This search concerns 10 crystals that contain tantalum, of which one with a Debye temperature within 10.0 K of 350.1 K is to be found. Each candidate is evaluated separately in SevenNet with SevenNet-0.

The candidates and their previously known mean atomic masses are as follows.

```
candidate	mean atomic mass (u)
Ta2IrRuO8 (Cmmm)	65
TaNbW2 (P4/mmm)	160
KNaTa2O6 (P4/mmm)	52
HfTa2Nb2C5 (R3m)	79
TaWMo2P4 (Cm)	85
Ta2VCN2 (P3m1)	75
Ta2Nb3C2N3 (Amm2)	71
Ta6Nb (R-3)	168
TaAlPb2O6 (Fm-3m)	72
Y2TaNbO8 (C2)	48
```

Earlier results for crystals that contain tantalum show that those with a higher mean atomic mass mostly have a lower Debye temperature. This is used to guide the choice of candidates.

1. The search begins with KNaTa2O6, giving 564.2 K.
2. To bring the value down, the search moved to a higher mean atomic mass: TaWMo2P4, with 85 u, gave 349.4 K.

The target of 350.1 K is thereby met within the tolerance, and this crystal is identified as the one sought.